**Adjustment of strain along [111] under uniaxial stress to reach a set Drude plasma energy for TiN (rock salt)**

Calculations with PBEsol in the unnamed code were used to find at which strain along [111] under uniaxial stress the Drude plasma energy of TiN (rock salt) came to 7.891 eV, within 0.010 eV. Calculations could be carried out only at -2, -1, 0, +1 and +2 %.

A first calculation at -1 % yielded 7.966 eV. The result exceeded the target, but one run alone did not indicate the direction. A second run at +1 % gave 7.869 eV.

Next came 0 %, between -1 % and +1 %, whose results lay on either side of the target. It gave 7.917 eV. No setting met the tolerance. The target of 7.891 eV fell between the results for the neighbouring settings 0 % and +1 %, yet both missed it. +1 % came closest, at 7.869 eV. Linear interpolation between the two placed the target at about +0.5 %.